Using PET-OMAD-S in UPET, I searched for the strain along [010] under uniaxial stress that gives LiAuTe (Fddd) a volume per atom of 25.397 Å³, within 0.010 Å³. My calculations cover -1.5, 0, +1.5 and +3 % and nothing else.

The first run, at 0 %, gives 25.441 Å³.

Because stretching a crystal usually gives it more volume and the current value is too high, the next setting to try is -1.5 %. It gives 25.392 Å³.

This result is within the tolerance, which ends the search after two runs.